We search for the biaxial strain in the (0001) plane that brings the volume per atom of FeCO3 (R-3c) to 9.45 Å³, with a tolerance of 0.01 Å³. Each run uses PBEsol in Quantum ESPRESSO. The choice of settings is limited to -1.6, -0.8, 0, +0.8 and +1.6 %.

The search begins at -0.8 %, with a result of 9.33 Å³.
The value so far is too low. Since stretching a crystal usually gives it more volume, the next run uses 0 %. It gives 9.39 Å³.
The last two runs define a line that meets the target near +0.80 %. Running at +0.8 %, the nearest setting, gives 9.45 Å³.
The result lies within the tolerance, and the target of 9.45 Å³ is met after three runs.

All runs from this section are collected in the following table in the order they were carried out.

```json
[
  {"strain (%)": -0.8, "volume per atom (Å³)": 9.33},
  {"strain (%)": 0, "volume per atom (Å³)": 9.39},
  {"strain (%)": 0.8, "volume per atom (Å³)": 9.45}
]
```